For GaInP2 (R3m), the biaxial strain in the (0001) plane is sought that gives a strain normal to the plane of -0.900 % to within 0.100 %. Each setting is evaluated with GFN1-xTB in tblite. Calculations are available only at -2, -1, +1 and +2 %, so the question can be answered only for these settings.

A first calculation is made at +1 % and gives -0.641 %.

It is known that a crystal that is stretched in a plane usually gets thinner across it. With the current value too high, the search therefore continues at +2 %, where the result is -1.262 %. The target -0.900 % falls between the results for +1 % and +2 %, which are adjacent settings. Both miss the tolerance. Closest: +1 %, at -0.641 %. A straight line between the two results crosses the target near +1.4 %.